Calculations with PBE in the unnamed plane-wave code are used to determine the biaxial strain in the (0001) plane at which TaV2MoCN3 (P3m1) reaches a strain normal to the plane of -0.8 %, allowing a deviation of 0.1 %. Calculations are available only at -2.4, -1.2, +1.2 and +2.4 %, so the answer can be given only in terms of these settings.

The first run, at +1.2 %, gives -0.5 %. It is established that a crystal that is stretched in a plane usually gets thinner across it. As the value found up to this point is too high, the search continued at +2.4 %, where the calculation gave -1.0 %. Since the target of -0.8 % falls between the results at +1.2 % and +2.4 %, two adjacent settings, and neither is within the tolerance, the search concludes without a match. The nearer of the two is +2.4 %, which gave -1.0 %, and a linear interpolation suggests that the target would be reached near +1.9 %.